# Which of the point defects in crystals that contain oxygen has the wanted change in volume per atom

Here the question is which of 11 point defects in crystals that contain oxygen gives a change in volume per atom of 4.1 %. A deviation of 0.3 % is allowed. The change in volume per atom is calculated candidate by candidate, using r2SCAN in the unnamed plane-wave code. Earlier calculations give the distance to the site's neighbours of each candidate. The table lists them.

| candidate | crystal structure | defect | mean distance to neighbours (Å) |
|---|---|---|---|
| Na2Be2O3 | P2_1/c | Ag-doped, cell of 28 atoms | 2.335 |
| NbO | Pm-3m | N-doped, cell of 24 atoms | 2.065 |
| La2MgMnO6 | R-3 | Li-doped, cell of 40 atoms | 2.038 |
| Ta2O5 | Pmmn | 12.5% Lu | 2.171 |
| LaTaO4 | Cmc2_1 | 6.25% Se | 2.550 |
| Sr3SiO | Pnma | 25% P | 2.848 |
| Li5TaO5 | C2/m | Nb-doped, cell of 66 atoms | 1.987 |
| Mg2CdO3 | P-3m1 | P-doped, cell of 24 atoms | 2.427 |
| CaCu2O3 | Pmmn | La-doped, cell of 48 atoms | 2.452 |
| In2Ge2O7 | C2/m | 25% Si | 1.637 |
| Cd2SnO4 | Pbam | Ag-doped, cell of 28 atoms | 2.380 |

Earlier results for point defects in crystals that contain oxygen show a trend. Those with a larger distance to the site's neighbours mostly have a larger change in volume per atom. This guides the choice.

The search begins with Li-doped La2MgMnO6. The change in volume per atom is −0.7 %. The value is too low. The next crystal, La-doped CaCu2O3, has a larger distance to the site's neighbours: 2.452 Å. It gives 1.6 %. Too low. The next candidate needs a larger distance to the site's neighbours. That is LaTaO4 with 6.25% Se, at 2.550 Å. Its result is 5.2 %. In all, three runs were made. None of them gave the wanted crystal. By the rule that guided the search, its distance to the site's neighbours should be between 2.452 Å and 2.550 Å. No untried candidate has a distance to the site's neighbours in that range. The closest value, 5.2 %, was found for LaTaO4 with 6.25% Se.